Which strain along [111] under uniaxial stress brings the volume per atom of SrTiO3 (cubic perovskite) to 12.02 Å³, within 0.01 Å³? Calculations with PBEsol in SIESTA can answer this. Calculations can only be run at the following settings: -1.2, 0, +1.2 and +2.4 %.

At 0 %, the calculation gives 11.86 Å³. At this point the result is too low. It is known that stretching a crystal usually gives it more volume, so the search moves to +2.4 %. This gives 12.01 Å³. That is close enough to the target of 12.02 Å³, and the search concludes after two runs.